Picking out one of the crystals that contain copper by its minimum direct gap

Out of 11 crystals that contain copper, which one has a minimum direct gap of 2.17 eV within 0.08 eV? Candidates are calculated one at a time with WC in SIESTA to answer this. The crystal structures were relaxed beforehand with PBEsol.

Each candidate comes with a known mean atomic mass, listed here.

| candidate | structure | mean atomic mass (u) |
|---|---|---|
| CuScO2 | R-3m | 35.12 |
| TaVCu6Se8 | P-4m2 | 77.81 |
| AlCuO2 | Pna2_1 | 30.63 |
| GaCuTe2 | I-42d | 97.12 |
| ZrZnCu2S4 | I-42m | 51.49 |
| AlCuO2 | P6_3/mmc | 30.63 |
| InCuW2O8 | C2/c | 56.17 |
| AlCuO2 | R-3m | 30.63 |
| InCuO2 | R-3m | 52.59 |
| ScIn2Cu3O6 | C2/m | 46.77 |
| AlGaCu2O4 | P-3m1 | 35.97 |

For crystals that contain copper, earlier results show that the minimum direct gap is mostly smaller where the mean atomic mass is higher, so the search follows that trend.

Starting with AlCuO2 (P6_3/mmc), the calculation gives 2.61 eV.

Being too high, this calls for a candidate with a mean atomic mass that is higher. ScIn2Cu3O6, at 46.77 u, gives 1.11 eV.

A straight line through the last two results puts the target at a mean atomic mass of about 35.36 u. Of the remaining candidates, CuScO2 comes closest at 35.12 u, and it gives 2.28 eV.

Following a linear estimate based on the last two results, a mean atomic mass near 36.22 u should hit the target. Among the candidates left, AlGaCu2O4 (35.97 u) is nearest and gives 2.12 eV.

This is the crystal we were looking for, so the search stops here.